We search 11 crystals with the rock-salt structure for one with a lattice parameter a of 4.638 Å to within 0.080 Å, running PBEsol+D3 calculations in SIESTA 5.4.2 one candidate at a time.

Below, each candidate is listed with its mean atomic mass, which we already know.

| candidate | mean atomic mass (u) |
|---|---|
| NaBr | 51.45 |
| CsCl | 84.18 |
| KCl | 37.27 |
| ZnO | 40.69 |
| SrO | 51.81 |
| NaF | 20.99 |
| NaH | 12.00 |
| CsF | 75.95 |
| AlN | 20.49 |
| NaCl | 29.22 |
| NaI | 74.95 |

For crystals with the rock-salt structure, earlier results suggest a simple guide: a higher mean atomic mass usually comes with a larger lattice parameter a. For NaBr, the first candidate, we obtain 5.876 Å. With the result above the target, the next choice is AlN, which has a lower mean atomic mass of 20.49 u. Its result is 4.041 Å. A straight line through the last two results puts the target at a mean atomic mass of about 30.56 u. Of the crystals left, NaCl comes nearest, at 29.22 u, and gives 5.585 Å. A linear estimate from the last two results points to a mean atomic mass near 23.87 u. Among those left, NaF is closest with 20.99 u, and its result is 4.597 Å. That lies close enough to 4.638 Å, so this is the crystal the search was meant to find.